Tuning the band gap of ZrSiC2 (R3m) by thickness of a film with (11-20) faces

This search looks for the thickness of a film with (11-20) faces at which the band gap of ZrSiC2 (R3m) hits 0.746 eV to within 0.002 eV, using PBE as implemented in Quantum ESPRESSO. Only 5, 6.6, 8.3 and 9.9 Å are available as settings for a run.

At 5 Å the result is 0.000 eV.

With the first run at an end of the range and its value too low, there is just one side left to search. Next in line is 6.6 Å, giving 0.713 eV.

The last step went the right way but not far enough, so we go further, to 8.3 Å. It gives 0.741 eV.

Going further in the same direction, we run at 9.9 Å and obtain 0.747 eV.

This is close enough to the target of 0.746 eV, and the search stops after four runs.

Below is the full list of runs, in the same order as they were made.

| thickness (Å) | band gap (eV) |
|---|---|
| 5 | 0.000 |
| 6.6 | 0.713 |
| 8.3 | 0.741 |
| 9.9 | 0.747 |